For AlN (rock salt), the question is which pressure yields a density of 4.159 g/cm³, within 0.005 g/cm³. The answer is sought through PBEsol calculations performed with the unnamed code. The admissible settings are limited to 0, 1.5, 3 and 6 GPa.

The run at 0 GPa returns 4.113 g/cm³.

At this stage the result is too low. It is known that pressure raises the density. The search therefore moves to 3 GPa, where the value is 4.159 g/cm³.

The target is thereby reached within the tolerance, which ends the search after a total of two runs.